### Pressure needed for a chosen maximum zone-centre phonon frequency without LO shift in TiO2 (C2/m)

At what pressure does the maximum zone-centre phonon frequency without LO shift of TiO2 (C2/m) reach 970.80 cm⁻¹, within 2.00 cm⁻¹? Calculations with Buckingham in LAMMPS 22 Jul 2025 were used to find out. Bear in mind that we can only look at 0, 2, 4 and 6 GPa, since those are the settings for which runs can be done here.

The search begins at 0 GPa, which gives 921.76 cm⁻¹.

The first run sat at one end of the available settings and its value came out too low. That leaves only the settings on one side, so the next run uses 2 GPa, which gives 938.67 cm⁻¹.

A straight line through the last two runs reaches the target at about 5.8 GPa. The nearest available setting is 6 GPa, which gives 970.43 cm⁻¹.

That is close enough to the target of 970.80 cm⁻¹, and the search ends.